# Reaching a set lattice parameter a in ScGe2SbTe5 (P3m1) by adjusting the pressure

Which pressure brings the lattice parameter a of ScGe2SbTe5 (P3m1) to 4.1290 Å, give or take 0.0040 Å? The answer comes from r2SCAN+rVV10 calculations in VASP 6.6.1. At present, the runs are limited to 0, 1, 2 and 3 GPa.

The first run, at 0 GPa, gives 4.2043 Å. So far the result is too high, and pressure usually shortens the lattice parameters. This points to 2 GPa as the next setting. It gives 4.1521 Å. By a linear estimate from the last two runs, the target lies at about 2.9 GPa. Running at 3 GPa, the nearest available setting, gives 4.1286 Å. With the target of 4.1290 Å met within the tolerance, the search ends.